The lattice parameter c of WMoN2 (P-3m1) should reach 5.6796 Å, within 0.0030 Å. The pressure needed for this is found from AM05 calculations in VASP 6.6.1. Calculations are available only at the following settings: 0, 4, 8 and 16 GPa.

The search begins at 8 GPa, with a result of 5.6650 Å. The result is too low, and because pressure usually shortens the lattice parameters, the next setting is 0 GPa. It yields 5.6932 Å. A straight line through the two latest runs gives about 3.9 GPa. Rounded to the nearest setting, 4 GPa, the run yields 5.6788 Å. This is within the tolerance, which ends the search after three runs.